Going through crystals of three elements for one with the wanted minimum direct gap

Goal: find which of 10 crystals of three elements has a minimum direct gap of 1.65 eV, within 0.09 eV. We calculate the minimum direct gap one candidate at a time with PBEsol in Quantum ESPRESSO 7.5.

The mean atomic mass of each candidate is already known:

| candidate | structure | mean atomic mass (u) |
|---|---|---|
| KTaO3 | Pnma | 54 |
| Ga2PbO4 | Cc | 59 |
| CaCN2 | P6_3/mmc | 20 |
| RbCaF3 | cubic perovskite | 37 |
| YGa3N4 | P3m1 | 44 |
| Ba2CdS3 | Pnma | 81 |
| LaSF | P4/nmm | 63 |
| Mg2SbBr | P-6m2 | 63 |
| NaAuCl4 | P2_1/c | 60 |
| Al2GeSe | I-42d | 51 |

Earlier results for crystals of three elements show that those with a higher mean atomic mass mostly have a smaller minimum direct gap, which helps pick the next candidate. NaAuCl4 goes first and gives 1.37 eV. That falls short. Trying a lower mean atomic mass with KTaO3 (54 u) gives 1.70 eV. That matches 1.65 eV within the tolerance, so this is our crystal.